## A crystal with the wanted maximum zone-centre phonon frequency without LO shift among crystals that contain oxygen

I looked for a maximum zone-centre phonon frequency without LO shift of 935.3 cm⁻¹, within 20.0 cm⁻¹, among 11 crystals that contain oxygen. Each candidate was calculated in turn, using MACE-MPA-0 in MACE.

Earlier calculations give the mean nearest-neighbour distance for each candidate:

| candidate | structure | mean nearest-neighbour distance (Å) |
|---|---|---|
| Li2O | Pn-3m | 1.84 |
| BaTiAl2O6 | R32 | 1.93 |
| ReWO6 | P4/mmm | 1.90 |
| Y2TiSiO7 | Cm | 1.82 |
| Na5In3O4 | I4/mmm | 2.27 |
| HfGeO4 | P-6m2 | 1.79 |
| MnSbO3 | R3m | 2.01 |
| HfSi2GeO8 | P3 | 1.67 |
| ZnCdRh4O8 | F-43m | 2.07 |
| HfAl2CdO6 | P-3m1 | 1.92 |
| LiHgO | P4/mmm | 2.18 |

Earlier results for crystals that contain oxygen show that those with a larger mean nearest-neighbour distance mostly have a lower maximum zone-centre phonon frequency without LO shift. I used that to pick the next candidate. MnSbO3 came first, with a result of 563.8 cm⁻¹. The result was below the target. So I went to a smaller mean nearest-neighbour distance and chose HfSi2GeO8 (1.67 Å). That gave 1098.1 cm⁻¹. From the last two results, a linear estimate suggests a mean nearest-neighbour distance of about 1.77 Å. So I ran HfGeO4, whose mean nearest-neighbour distance of 1.79 Å is closest. That gave 935.4 cm⁻¹. That matches 935.3 cm⁻¹ within the tolerance. This is the one. It took three runs.